Among 11 crystals of space group P3m1 that contain nitrogen, which one has an elastic constant C44 of 184 GPa, to within 6 GPa? Each candidate is calculated in turn with PET-OMAD-S, using UPET.

For each candidate the formation energy is known from earlier work, and the values are shown below.

| candidate | formation energy (eV/atom) |
|---|---|
| Ga2InN3 | −0.3432 |
| ZrHf2C2N | −1.3733 |
| Al2GaPN2 | −0.6398 |
| AlB2N3 | −1.0842 |
| ScAlInN3 | −1.0072 |
| HfTiTaN3 | −1.6679 |
| TaV2WCN3 | −0.8320 |
| AlInB2N4 | −0.4774 |
| TaW2MoN4 | −0.3920 |
| Nb2MoCN2 | −0.7328 |
| Al2Ga4PN5 | −0.7322 |

To guide the choice, we rely on earlier results for crystals of space group P3m1 that contain nitrogen: where the formation energy is higher, the elastic constant C44 is mostly lower.

We start with AlB2N3. Its elastic constant C44 is calculated to be 157 GPa.

Since the value is too low, we try ZrHf2C2N, whose formation energy is lower at −1.3733 eV/atom. The result is 185 GPa.

The target of 184 GPa is met within the tolerance, so this is the crystal we wanted.